At which biaxial strain in the (001) plane does the mean nearest-neighbour distance of PtS (P4_2/mmc) reach 2.3007 Å, within 0.0007 Å? This is answered by calculations with PBEsol in Quantum ESPRESSO. The possible settings for a run are limited to -1.5, -0.75, 0, +0.75 and +1.5 %, so the answer has to be found among these values.

Starting at 0 %, the result is 2.3045 Å.

Because stretching a crystal usually moves its atoms apart, a result that is too high tells us which side to search next. The protocol takes -0.75 % and obtains 2.3012 Å.

That is within the tolerance, and no further run is needed.